# Volume per atom of Sc4InN5 (I4/m) as a function of biaxial strain in the (001) plane

Which biaxial strain in the (001) plane brings the volume per atom of Sc4InN5 (I4/m) to 11.42 Å³? We accept results within 0.03 Å³. Each run is done with UPET at the PET-OMat-S+D3(BJ) level. Only the settings -1, 0, +1 and +2 % are available for runs.

The first run, at 0 %, gives 11.52 Å³.

The last result is too high. The relevant physics is that stretching a crystal usually gives it more volume. −1 % lies on the side this suggests. Its result is 11.36 Å³. The target of 11.42 Å³ lies between the results for −1 % and 0 %. These two settings are neighbours. Neither result falls within the tolerance. The nearest is −1 %, at 11.36 Å³. A linear estimate puts the matching setting at about −0.6 %.